# Finding the right pressure for a target density of ZrSiO4 (Cmmm)

We want to find the pressure at which ZrSiO4 (Cmmm) has a density of 4.81 g/cm³, to within 0.01 g/cm³. The calculations use MACE-MPA-0 in MACE. Keep in mind that the runs are limited to 0, 3, 6 and 12 GPa.

Starting at 12 GPa, we obtain 5.05 g/cm³. The current value is too high. From physics, pressure raises the density, so the search moves on to 3 GPa. The result is 4.87 g/cm³. The last two runs, joined by a straight line, point to roughly 0.0 GPa. We take 0 GPa, the nearest option, which gives 4.81 g/cm³. This lands close enough to 4.81 g/cm³, and we stop.

The following table gathers the runs discussed above and keeps the order in which they were run.

| pressure (GPa) | density (g/cm³) |
|---|---|
| 12 | 5.05 |
| 3 | 4.87 |
| 0 | 4.81 |